This search asks which pressure gives NaLiBrCl (R3m) a lattice parameter a of 3.8962 Å, to within 0.0030 Å. Each step is an optB88-vdW calculation in CP2K 2026.2. Each candidate setting must come from this list: 0, 0.5, 1 and 1.5 GPa.

The first run, at 1.5 GPa, gives 3.8547 Å. The value so far is too low. Since pressure usually shortens the lattice parameters, the next run moves to 1 GPa, which gives 3.8749 Å.

Drawing a straight line through the two latest points puts the target near 0.47 GPa. At 0.5 GPa, the nearest setting we can use, the value is 3.8968 Å. The value of 3.8968 Å at 0.5 GPa meets the target, so we stop here, after three runs.